In this example, runs with CHGNet 0.3.0 in the chgnet package are made at different settings of biaxial strain in the (001) plane until the volume per atom of LiGaSeS (I2_12_12_1) lies within 0.010 Å³ of 22.250 Å³. The admissible settings are -1.5, -0.75, 0, +0.75 and +1.5 %, and no values between them are computed.

At 0 %, the starting point, the result is 22.323 Å³. The value so far is too high. Since stretching a crystal usually gives it more volume, the next setting is -0.75 %, which gives 22.273 Å³.

Continuing in the same direction, the next run is at -1.5 %, giving 22.249 Å³. The result lies within the tolerance of the target value, and the search stops after three runs.